### Matching a wanted transverse speed of sound within crystals that contain barium

This part records a search among 12 crystals that contain barium for a transverse speed of sound of 1.3 km/s, within 0.1 km/s. Each candidate was calculated on its own with PET-OMat-S in UPET. For all candidates the mean atomic mass was known beforehand, as listed here.

```
candidate    structure  mean atomic mass (u)
Ba2LuNbO6        Fm-3m                 63.85
Ba4Se3S          Pm-3m                102.29
Ba2Sr2TeSe3     P4/mmm                101.80
Ba2HgTeO6        Fm-3m                 69.88
BaZrFe2O6       P4/mmm                 43.62
Ba2TaFeO6       P4/mmm                 60.74
BaSe         rock salt                108.15
BaCuSn3           I4mm                111.40
Ba2ScTaO6       P4/mmm                 59.66
BaSrAl2Pt2        Pmm2                111.51
BaLaNi2S6        Fm-3m                 58.60
BaGa2           P6/mmm                 92.26
```

Earlier results show that, among crystals that contain barium, a higher mean atomic mass mostly goes with a lower transverse speed of sound. This guided which candidate I tried next. I started with Ba4Se3S, whose transverse speed of sound came out as 2.2 km/s. The value lies above the target, so I went on to BaSrAl2Pt2, whose mean atomic mass is higher (111.51 u). It gave 1.3 km/s. That matches the target of 1.3 km/s within the tolerance, which makes this crystal the one sought. The search took two runs.